### A search of crystals that contain platinum for a specified bulk modulus

Which of 11 crystals that contain platinum has a bulk modulus of 280.00 GPa, within 3.00 GPa? We calculated the bulk modulus with MACE-MPA-0 in MACE, one candidate at a time.

As a starting point, the table below lists the formation energy of each candidate as obtained in earlier calculations.

| candidate | formation energy (eV/atom) |
|---|---|
| Ni12PdPt2 (C2/m) | 0.04 |
| PdPtIr2Si2Ge2 (Pm) | -0.53 |
| Al4Pt3Rh (R3) | -1.05 |
| Fe5Co2NiPt2 (P2/m) | -0.07 |
| MnFeCo9Pt (P3m1) | 0.01 |
| CoNiPdPt (Pmmm) | -0.01 |
| NiAgPt2 (R-3m) | -0.03 |
| Ni6Pt2Si3Ge (P3m1) | -0.43 |
| LiFePt2 (P4/mmm) | -0.38 |
| PtBi2 (I4/mmm) | -0.14 |
| Ni2Pt3Ru5 (P2/m) | 0.12 |

The choice of candidates was guided by earlier results for crystals that contain platinum, in which a higher formation energy mostly goes with a higher bulk modulus. The calculation for PdPtIr2Si2Ge2, taken first, gives 174.04 GPa. Since the result is too low, Ni2Pt3Ru5, whose formation energy is higher at 0.12 eV/atom, was calculated next, giving 279.38 GPa. The result lies within the tolerance, and this crystal is therefore the one sought.